Calculations with PET-OMat-S in UPET 0.3.1 were performed for one candidate at a time, in order to identify among 14 crystals that contain platinum one whose maximum zone-centre phonon frequency without LO shift is 134.45 cm⁻¹, within 9.00 cm⁻¹. The mean nearest-neighbour distance of each candidate, as known from earlier calculations, is listed in the following table.

```
candidate           mean nearest-neighbour distance (Å)
Pt5B4 (P6_3/mmc)                                 2.1677
AlGa7Pt4 (Amm2)                                  2.5885
NiPt2RuSi4 (Pm)                                  2.3995
Co5CuPt2 (P3m1)                                  2.5249
Mn6CoPt5 (Pmmm)                                  2.6389
Ni5Pd2PtSi8 (Pm)                                 2.3380
Pt3IrSi4 (Pm)                                    2.4222
PtSn2 (fluorite)                                 2.8350
Ti2Pt2SiGe (P-4m2)                               2.5640
Rb4CrPtF12 (R-3m)                                2.1757
Mn2Fe3Pt3 (Pmm2)                                 2.4849
YPt2Sn2 (I4/mmm)                                 2.8195
Fe5Co3NiPt (Amm2)                                2.5003
MgPtAs2 (R3m)                                    2.4554
```

For crystals that contain platinum, earlier results indicate that the maximum zone-centre phonon frequency without LO shift is mostly lower where the mean nearest-neighbour distance is larger. This was taken into account when the candidates were chosen. The calculation for Pt3IrSi4, taken first, gave 422.55 cm⁻¹. The target having been exceeded, PtSn2 was chosen for its larger mean nearest-neighbour distance of 2.8350 Å. Its calculation gave 128.91 cm⁻¹. Since the result corresponds to the target of 134.45 cm⁻¹, this crystal was taken as the one sought.